The question is which of 11 crystals that contain silicon has a band gap of 6.45 eV, within 0.30 eV. The band gap is calculated with HSE06 in VASP 6.6.1, one candidate at a time. Before these runs, all structures were relaxed with PBEsol.

Already known for every crystal is the mean atomic mass, given in the table below.

| candidate | mean atomic mass (u) |
|---|---|
| Si3GeO8 (R3m) | 24 |
| SiPbO3 (cubic perovskite) | 57 |
| SiO2 (I4_1/amd) | 20 |
| SiGe5N8 (R-3m) | 36 |
| Zr2SiGeO8 (Imm2) | 34 |
| Si3Ge5 (Pm) | 56 |
| SiO2 (P6_422) | 20 |
| Zr2TiSiO8 (I-4m2) | 32 |
| TiSi5N8 (Pm) | 21 |
| Si14GeSn (Amm2) | 37 |
| SiGe2 (P-3m1) | 58 |

Among crystals that contain silicon, a higher mean atomic mass mostly goes with a smaller band gap, at least in earlier results. That is a useful guide here.

1. For SiO2 (I4_1/amd), the first candidate, the calculation gives 8.15 eV.
2. Too high. Moving to a higher mean atomic mass, the next candidate is Zr2TiSiO8 at 32 u, giving 5.38 eV.
3. From a linear estimate, the target should be near a mean atomic mass of 27 u. Among the remaining crystals, Si3GeO8 (24 u) is closest and gives 6.64 eV.

It falls within the tolerance, so the crystal has been found.